At which pressure does the mean nearest-neighbour distance of CuAgCl2 (P3m1) come to 2.277 Å, within 0.006 Å? We answer this with PBE calculations in VASP. The workflow supports runs at 0, 2, 4 and 6 GPa and at no other settings.

To begin with, we calculate at 0 GPa and get 2.392 Å.

With the value too high at this point, the physics helps: pressure usually brings the atoms closer together. Following that, the next setting is 2 GPa, which gave 2.347 Å.

The linear estimate from the last two runs is about 5.1 GPa. The nearest setting we can use is 6 GPa, and it gives 2.274 Å.

That falls within the tolerance, which finishes the search after three runs.